Search among films that contain oxygen for a specified band gap

To find which of 13 films that contain oxygen has a band gap of 5.52 eV within 0.10 eV, calculations with r2SCAN in VASP were carried out candidate by candidate. For each candidate, the mean nearest-neighbour distance is known from previous calculations and is shown in the table below.

| candidate | crystal structure | film | mean nearest-neighbour distance (Å) |
|---|---|---|---|
| Ag2O(111) | Pn-3m | 11.1 Å | 2.0600 |
| Li2O(111) | antifluorite | 7.9 Å | 1.9680 |
| Sr2ZrTiO6(100) | I4/m | 5.6 Å | 2.0157 |
| SrGeTeO6(11-20) | P312 | 5.1 Å | 1.8778 |
| Y2O3(010) | Pccn | 6.1 Å | 2.2112 |
| SiO2(100) | rutile | 12.6 Å | 1.7393 |
| TiO2(001) | rutile | 4.4 Å | 1.8688 |
| ScNbO4(001) | P2/c | 7.6 Å | 1.9185 |
| ZnSn2O3(100) | C2/m | 8.9 Å | 2.0445 |
| CsAuO(100) | Cmcm | 5.8 Å | 2.2843 |
| KTlO(010) | C2/m | 5.4 Å | 2.3374 |
| ZrTiO4(010) | P2_1/m | 5.8 Å | 1.8599 |
| Ga2O3(100) | C2/m | 6.0 Å | 1.8666 |

For films that contain oxygen, earlier results indicate that the band gap is mostly smaller where the mean nearest-neighbour distance is larger. This was taken into account when the candidates were chosen.

For ScNbO4(001), the first candidate, the calculation gave 3.19 eV.

As the value fell short of the target, SiO2(100), whose mean nearest-neighbour distance is smaller at 1.7393 Å, was calculated next and gave 5.57 eV.

The search was accordingly concluded, this crystal being the one that was looked for.